# Locating the thickness of a film with (110) faces at which MgSiP2 (I-42d) reaches a set surface energy

Using the unnamed code with PBE, we vary the thickness of a film with (110) faces for MgSiP2 (I-42d) until its surface energy comes to 0.779 J/m², within 0.001 J/m². Calculations can be done at 4.1, 8.1, 12.2 and 16.2 Å only, which sets the resolution of the answer.

At 12.2 Å, the first result is 0.776 J/m². Too low, but a single run does not tell us the direction. At 4.1 Å the result is 0.653 J/m². Since the last step moved away from the target, we try 16.2 Å on the other side. The result is 0.779 J/m². With this, the target is met and the search is complete.